Calculations with GFN1-xTB in tblite 0.8.0, one candidate at a time, look for a mean nearest-neighbour distance of 2.014 Å within 0.020 Å among 8 crystals that contain nitrogen. Each candidate with its mean atomic mass, known beforehand:

```
candidate   structure  mean atomic mass (u)
B2PN            I-42d                  16.7
Ti4MoN5          C2/m                  35.7
B6As3P2N         P3m1                  30.5
Si5PbN8           I-4                  32.8
AlB5As2N4        P3m1                  23.9
Ga4AsN3         P-43m                  49.5
Al4Ga2As5N       P3m1                  53.0
Al2Ga4As5N       P3m1                  60.1
```

Among crystals that contain nitrogen, those with a higher mean atomic mass have mostly had a larger mean nearest-neighbour distance in earlier results, which guides the search.

1. Starting with Al4Ga2As5N: mean nearest-neighbour distance 2.312 Å.
2. The result is too high, which points to a lower mean atomic mass. The next candidate is therefore Si5PbN8, with a mean atomic mass of 32.8 u, and it gives 1.790 Å.
3. Since the target is undershot, the next candidate is Ga4AsN3, whose mean atomic mass is higher at 49.5 u, and it returns 2.119 Å.
4. The value is above the target, so the next candidate has a lower mean atomic mass. This is Ti4MoN5 (35.7 u), which gives 2.020 Å.

Close enough to 2.014 Å, so this is the crystal sought.